Which of 13 crystals that contain arsenic has a maximum zone-centre phonon frequency without LO shift of 215.97 cm⁻¹, to within 8.00 cm⁻¹? We calculate the maximum zone-centre phonon frequency without LO shift for one candidate at a time, using PET-OMAD-S in UPET.

The table below lists the bulk modulus of each candidate, taken from earlier calculations.

| candidate | bulk modulus (GPa) |
|---|---|
| Ga6As (R-3m) | 43.62 |
| K2Ca2SbAs (P4mm) | 20.09 |
| NbSbAs2I2 (Imm2) | 15.80 |
| SnAs (rock salt) | 69.26 |
| AlIn2As2N (I-4m2) | 77.29 |
| Mg2CuAsP (P3m1) | 65.76 |
| NbAsP (C2/m) | 137.67 |
| Ca6AsPCl6 (P4/mmm) | 43.37 |
| In4AsP3 (Cm) | 62.11 |
| Mg2AsH (P4/mmm) | 57.20 |
| Al2In4AsP5 (Pm) | 68.18 |
| In4SbAs2P (Pmm2) | 51.85 |
| TaNbAsP (Cm) | 177.00 |

We can use earlier results for crystals that contain arsenic here: those with a higher bulk modulus mostly have a higher maximum zone-centre phonon frequency without LO shift, so this guides the choice.

1. The first candidate is In4AsP3. Its maximum zone-centre phonon frequency without LO shift comes out as 327.64 cm⁻¹.
2. The result is above the target, so the next candidate should have a lower bulk modulus. We choose Ca6AsPCl6, with 43.37 GPa, and get 290.42 cm⁻¹.
3. We are above the target, so we go to K2Ca2SbAs, whose bulk modulus is lower at 20.09 GPa. This gives 213.65 cm⁻¹.

This lies within the tolerance, so we have found our crystal after three runs.